## Finding the thickness of a film with (11-20) faces that gives MgRuN2 (R3m) a chosen surface energy

The question is which thickness of a film with (11-20) faces brings the surface energy of MgRuN2 (R3m) to 0.486 J/m², within 0.010 J/m². Calculations with PBE in Quantum ESPRESSO answer it. The available settings are 4.9, 6.5, 8.2 and 9.8 Å. No others can be run.

The search starts at 9.8 Å. The result is 0.438 J/m².

The first setting lay at the edge of the range. The resulting value was too low. The search could only continue in one direction. It continued with 8.2 Å. The value there is 0.486 J/m². The value falls inside the tolerance. The search took two runs in all.